Which of 9 crystals that contain sodium has a band gap of 9.2 eV, within 0.2 eV? The band gap is calculated for one candidate at a time with HSE06@PBE in GPAW 26.7.0. The crystal structures used here were relaxed beforehand with r2SCAN.

For all candidates the mean atomic mass is known in advance.

```
candidate	structure	mean atomic mass (u)
NaLiSe2	P6_3/mmc	47
Rb5NaSe3	P-62m	76
NaS	P6_3/mmc	28
NaAsF4	R-3m	29
Na2TaNbO6	C2	42
NaMgF3	Cmcm	21
NaLiY2Te4	Cm	90
Na3BSe2S	Cc	39
Na4ZnAsP	R3m	38
```

For crystals that contain sodium, earlier results link mean atomic mass and band gap. A higher mean atomic mass usually comes with a smaller band gap. The next candidate is chosen on this basis. The first calculation, for Na3BSe2S, gives 3.2 eV. Since this falls short of the target, the search moves to a lower mean atomic mass. NaS has 28 u and gives 2.3 eV. Against the rule of thumb, NaS moved the result further from the target. The mean atomic mass alone does not settle it. The search continues. Since the value falls short, the next candidate is NaMgF3, whose mean atomic mass of 21 u is lower. The result is 9.2 eV. This crystal meets the target of 9.2 eV. The search stops here.